# A target maximum zone-centre phonon frequency without LO shift among crystals that contain calcium

Which of these 12 crystals that contain calcium has a maximum zone-centre phonon frequency without LO shift of 218 cm⁻¹, within 30 cm⁻¹? We find out by calculating one candidate after another with SevenNet-0 in SevenNet. From earlier calculations, the bulk modulus of each candidate is already known:

| candidate | structure | bulk modulus (GPa) |
|---|---|---|
| CaLi2MgP2O8 | P-3 | 86.0 |
| Ca2ZnCl2O2 | I4/mmm | 62.7 |
| Ca2MgSbN | P4/mmm | 69.3 |
| Ca3In2Sb4 | Pnnm | 31.0 |
| BaCaNb2O6 | P4/mmm | 171.3 |
| CaIn2AsP | P6_3mc | 51.3 |
| CaMgGe | half-Heusler | 40.9 |
| Ca6SnO8 | Fm-3m | 97.0 |
| Ca2TaAlO6 | Fm-3m | 176.9 |
| CaTa2O6 | P4_2/mnm | 171.7 |
| SrCaCr2Bi4 | P4mm | 31.8 |
| CaMnIrP2 | I-4m2 | 123.2 |

Earlier results for crystals that contain calcium show that those with a higher bulk modulus mostly have a higher maximum zone-centre phonon frequency without LO shift. That guides the choice here. We start with Ca2TaAlO6, which gives 915 cm⁻¹. Above target. Next is CaIn2AsP, with a lower bulk modulus of 51.3 GPa. Result: 229 cm⁻¹. That fits, so the search stops with this crystal after two runs.